### A chosen band gap sought among crystals that contain aluminium

For 12 crystals that contain aluminium, the aim was to find one with a band gap of 0.71 eV, within 0.09 eV. The band gap was obtained one candidate at a time, with PBEsol in VASP 6.6.1. Before these calculations, the structures were relaxed with r2SCAN. The following table lists the mean atomic mass of each candidate, as already known:

```
candidate      structure  mean atomic mass (u)
Sc3AlGa2N6            Cm                 32.11
Al3AsPN             P3m1                 33.47
AlInO3              R-3c                 37.96
Al2In4SbAs3P2         P1                 76.81
Ti4Al2CN           P-3m1                 33.93
ScAlGa4N6             Cm                 36.24
AlPO4                I-4                 20.33
AlIn2N3             C2/m                 49.77
Sc2AlIn3N6          Pmmm                 45.45
AlIn5SbAs3PN          P1                 82.72
AlGa3In2N6          P3m1                 45.82
AlBPN               P3m1                 20.69
```

Among crystals that contain aluminium, earlier results indicate that the band gap is mostly smaller where the mean atomic mass is higher. This served as a guide in the search. The first candidate taken was Sc3AlGa2N6, and its band gap came out as 2.13 eV. The result exceeded the target, and AlIn2N3, whose mean atomic mass was 49.77 u, was chosen for its higher mean atomic mass. It gave 0.67 eV. The tolerance is met, so this is the crystal that was being looked for.